Using HSE06 in the unnamed code, we will search for the strain along [001] under uniaxial stress at which the mean nearest-neighbour distance of SnS2 (Fd-3m) comes to 2.530 Å, allowing a deviation of 0.002 Å. Before you choose, check which settings are available. The calculations exist only for -3.6, -2.4, -1.2 and 0 %.

Starting at 0 %, the result is 2.567 Å. So far the value is too high. Since stretching a crystal usually moves its atoms apart, the next setting should lie on the side this points to, so we try −1.2 %. It gives 2.554 Å.

A straight line through the last two runs reaches the target at about −3.4 %. The nearest available setting is −3.6 %, which gives 2.531 Å. Since this lies within the tolerance, no further runs are needed.